The question is which of 9 crystals that contain gallium has a band gap equal to 0.770 eV to within 0.100 eV. Candidates are calculated one after another with PBE, using CP2K 2026.2. Structures used in these calculations had been relaxed with PBEsol. The mean atomic mass of each candidate is already known and is listed below.

<table>
<tr><th>candidate</th><th>mean atomic mass (u)</th></tr>
<tr><td>VGaO4 (Cmmm)</td><td>31</td></tr>
<tr><td>ScZrGa2 (Pmmm)</td><td>69</td></tr>
<tr><td>Y2AlGa3In2O12 (R3)</td><td>42</td></tr>
<tr><td>Hf2Ga6C (Fm-3m)</td><td>87</td></tr>
<tr><td>Ga2In2Sb3P (Cm)</td><td>96</td></tr>
<tr><td>LuGaO3 (R3)</td><td>59</td></tr>
<tr><td>GaCuSe2 (P4/mmm)</td><td>73</td></tr>
<tr><td>Sc5GaN6 (P-3m1)</td><td>32</td></tr>
<tr><td>Ga2In3P5 (R3m)</td><td>64</td></tr>
</table>

Among crystals that contain gallium, a higher mean atomic mass has mostly gone with a smaller band gap in earlier results. The next candidate is chosen on this basis. The search begins with GaCuSe2, which gives 0.000 eV. To raise the result, LuGaO3 is chosen, whose mean atomic mass is lower (59 u). Its value is 3.183 eV. Joining the last two results by a straight line gives a mean atomic mass of about 70 u for the target. The closest candidate left is ScZrGa2, at 69 u, which yields 0.000 eV. A straight line through the last two results puts the target at a mean atomic mass of about 67 u. Of the remaining candidates, Ga2In3P5 (64 u) comes nearest. It gives 0.703 eV. This is the crystal that was looked for. No further candidates are examined.